**Setting the band gap of SiC (P6_3mc): a search over biaxial strain in the plane normal to [001]**

SiC (P6_3mc): the biaxial strain in the plane normal to [001] is sought at which the band gap equals 2.10 eV within 0.03 eV. Runs use r2SCAN in the unnamed plane-wave code. The available settings are limited to -4.99, -4.49, -3.5, -1.66, -1.54, -0.9, 0 and +0.22 %.

Run 1 at 0 % yields 2.60 eV. Since the value is too high and a single run gives no direction, the next run is at -1.66 %. Result: 2.47 eV. A straight line through the last two runs reaches the target at about -6.38 %. The nearest available setting, -4.99 %, gives 2.08 eV. This is within tolerance. The search ends.